## Searching point defects in crystals that contain nitrogen for a chosen substitution energy

Here are 16 point defects in crystals that contain nitrogen. We want one whose substitution energy comes to 7.57 eV, within 0.30 eV. Candidates are calculated one after another with PBE in VASP. The following table shows the change in volume per atom of each candidate. These values come from earlier calculations.

\begin{tabular}{lrrr}
\hline
candidate & crystal structure & defect & change in volume (\%) \\
\hline
ScGaN2 & R-3m & Sn-doped, cell of 28 atoms & 1.97 \\
AlGa3As2N2 & P3m1 & Mg-doped, cell of 32 atoms & -0.15 \\
In2PN & P3m1 & C-doped, cell of 36 atoms & -0.19 \\
ZrHfTiN3 & P3m1 & Sc-doped, cell of 24 atoms & -0.57 \\
Hf2SN2 & P6\_3/mmc & O-doped, cell of 30 atoms & 0.06 \\
AlN & rock salt & Ga-doped, cell of 54 atoms & 0.60 \\
MoN & P6\_3/mmc & Ti-doped, cell of 32 atoms & -0.41 \\
Sc4InN5 & I4/m & Ti-doped, cell of 30 atoms & -1.26 \\
GaN & zinc blende & Sn-doped, cell of 54 atoms & 4.51 \\
YSc2InN4 & I-4m2 & C-doped, cell of 32 atoms & 0.68 \\
TiSiN2 & R-3m & W-doped, cell of 28 atoms & 0.75 \\
Ta3WN4 & P-6m2 & Bi-doped, cell of 32 atoms & 3.30 \\
ZnGeN2 & P3m1 & O-doped, cell of 36 atoms & 1.11 \\
InN & wurtzite & O-doped, cell of 36 atoms & 0.63 \\
Si3N4 & I-43d & V-doped, cell of 28 atoms & 2.10 \\
GaIn3N4 & P-43m & Cd-doped, cell of 32 atoms & 2.25 \\
\hline
\end{tabular}

In earlier results for point defects in crystals that contain nitrogen, those with a larger change in volume per atom mostly had a higher substitution energy. This rule shapes which candidate comes next.

We start with Ti-doped Sc4InN5. The calculation gives 0.86 eV.

That is too low, so the next candidate should have a larger change in volume per atom. The choice is Cd-doped GaIn3N4, whose change in volume per atom is 2.25 %. It gives 2.86 eV.

This is below the target. A candidate with a larger change in volume per atom should help, and Sn-doped GaN has one, at 4.51 %. Its result is 7.75 eV.

That makes this crystal the answer. It took three runs to find it.